Target: a density of 5.544 g/cm³ for InCuSe2 (I-42d), within 0.005 g/cm³. Calculations with SevenNet-0 in SevenNet 0.13.0 search over biaxial strain in the (001) plane. Runs can be made at -1.5, -0.75, 0, +0.75 and +1.5 % and at no other settings.

Starting at +0.75 % gives 5.466 g/cm³.

It is known that stretching a crystal usually lowers its density. With the current value too low, the next setting is 0 %, giving 5.490 g/cm³.

A straight line through the last two runs reaches the target at about -1.69 %. The nearest available setting, -1.5 %, gives 5.546 g/cm³.

That meets the target of 5.544 g/cm³ within tolerance. The search stops here, after three runs.